At which share of Ge replaced by Zr the lattice parameter c of SiGe3O8 (P2/m) comes to 9.1469 Å, within 0.0300 Å, is settled here by calculations with rigid-ion Morse in LAMMPS 22 Jul 2025. Within this work, runs are possible at 0, 33.3, 66.7 and 100 % and at no other settings.

A first run is made at 33.3 % and gives 8.9875 Å. One run does not reveal in which direction a higher value lies, so a second run is made at 100 %. The result is 9.4111 Å. A straight line through the last two runs reaches the target at about 58 %. The nearest available setting is 66.7 %, and it gives 9.1669 Å. With this value inside the tolerance, the search is complete after three runs.